Goal: find the pressure at which the lattice parameter b of PaRbF6 (Cmme) reaches 9.89 Å, within 0.07 Å. Calculations with rVV10 in the unnamed code. The grid of settings is fixed at 0, 2.5, 5 and 7.5 GPa, so every run has to use one of these.

Starting at 5 GPa: 9.74 Å.

As pressure usually shortens the lattice parameters, a value that is too low calls for a step toward 2.5 GPa. That run gives 10.08 Å.

The search ends without a match. The target of 9.89 Å falls between the results for 2.5 GPa and 5 GPa, two neighbouring settings, and both miss the tolerance. 5 GPa comes closest, with 9.74 Å. Linear interpolation puts the target near 3.9 GPa.